Finding the pressure that gives CsF (rock salt) a chosen mean nearest-neighbour distance

Using r2SCAN in VASP, we look for the pressure that brings the mean nearest-neighbour distance of CsF (rock salt) to 2.975 Å, within 0.006 Å. The runs are restricted to 0, 1, 2, 3 and 4 GPa. No other settings can be used.

The first run, at 0 GPa, gives 3.007 Å.

The value so far is too high. Since pressure usually brings the atoms closer together, the next run moves to 2 GPa, which gives 2.943 Å.

On a straight line through the two most recent points, the target would be met at about 1.0 GPa. The closest available setting, 1 GPa, gives 2.972 Å.

That is within the tolerance, and the search is complete.

The runs mentioned on this page are tabulated below in the sequence they were done.

<table>
<tr><th>pressure (GPa)</th><th>mean nearest-neighbour distance (Å)</th></tr>
<tr><td>0</td><td>3.007</td></tr>
<tr><td>2</td><td>2.943</td></tr>
<tr><td>1</td><td>2.972</td></tr>
</table>